Finding a target minimum optical phonon frequency among crystals of space group R3m

This entry follows a search among 16 crystals of space group R3m for a minimum optical phonon frequency of 92.9 cm⁻¹, to within 3.0 cm⁻¹. Each candidate was calculated in turn with PET-OMAD-S in UPET.

Earlier calculations give the following values of volume per atom for the candidates.

| candidate | volume per atom (Å³) |
|---|---|
| ZrHf2N4 | 13.060 |
| Zr2Hf2N3 | 13.227 |
| Al2In2Sb3As | 30.146 |
| GaBSb2 | 22.773 |
| AlInAsP | 24.077 |
| AlGa4P5 | 20.180 |
| Ga7Sb6As | 27.673 |
| AlIn4AsP4 | 24.890 |
| GeSn2C | 21.613 |
| YSc3InN5 | 12.032 |
| ZnHgSe2 | 25.443 |
| Si7GeSn2 | 22.866 |
| Al7SbAs6 | 23.707 |
| AlCuAg | 14.491 |
| K4ZnBiAs | 39.469 |
| InCuTeS | 25.565 |

Among crystals of space group R3m, a larger volume per atom has mostly gone with a lower minimum optical phonon frequency in earlier results, and the search uses this.

1. A first calculation for GeSn2C yields a minimum optical phonon frequency of 60.5 cm⁻¹.
2. That is too low, so a crystal with a smaller volume per atom comes next: ZrHf2N4, with a volume per atom of 13.060 Å³. It gives 71.2 cm⁻¹.
3. The value falls short, which points to a crystal with a smaller volume per atom. Next is YSc3InN5 (12.032 Å³), giving 92.8 cm⁻¹.

This crystal is the one we were looking for, so the search stops here.